We look for the biaxial strain in the (110) plane that brings the in-plane stress of Co9S8 (Fm-3m) to 3.633 GPa (tolerance 0.400 GPa), calculating with PBEsol in VASP 6.6.1. Only the settings -1.5, -0.75, +0.75 and +1.5 % are available for runs.

The first run, at −1.5 %, gives −4.216 GPa. More stretching needs more tensile stress. With the value so far too low, the search continues at +0.75 %, which yields 1.909 GPa. A straight line through the last two runs reaches the target at about +1.38 %. The nearest available setting is +1.5 %, which gives 3.728 GPa. The result lies within the tolerance, and the search ends after three runs.

The following table gives every run from this page in the order it was made.

| strain (%) | in-plane stress (GPa) |
|---|---|
| −1.5 | −4.216 |
| 0.75 | 1.909 |
| 1.5 | 3.728 |